Among 13 crystals of space group R-3m that contain aluminium, we look for one that reaches a shear modulus of 24.8 GPa, within 4.0 GPa, calculating each candidate with MACE-MPA-0 in MACE 0.3.16.

Earlier calculations provide the following values of the formation energy for the candidates.

| candidate | formation energy (eV/atom) |
|---|---|
| Al4Ga3Tl | 0.15 |
| Al2CuB6 | 0.08 |
| Ta2Al3Ni | -0.45 |
| Al5In2 | 0.14 |
| Al4InN5 | -0.88 |
| Al2RuB6 | 0.02 |
| MgAl | 0.03 |
| Zn2Al3GaO8 | -2.56 |
| Al2CoB6 | 0.01 |
| Hf2Al3Ir | -0.70 |
| Zr5Al2C3 | -0.74 |
| Ta2Al3Co | -0.41 |
| Li4AlAgAu2 | -0.39 |

Earlier results for crystals of space group R-3m that contain aluminium guide the search. In these crystals, the shear modulus is mostly lower when the formation energy is higher.

A first calculation for Al2RuB6 yields 49.0 GPa. Too high, so we pick a crystal with a higher formation energy, namely Al4Ga3Tl at 0.15 eV/atom. It yields 9.2 GPa. A lower formation energy should raise the value, so we try MgAl (0.03 eV/atom) and find 24.0 GPa. This crystal is therefore the one the search looks for.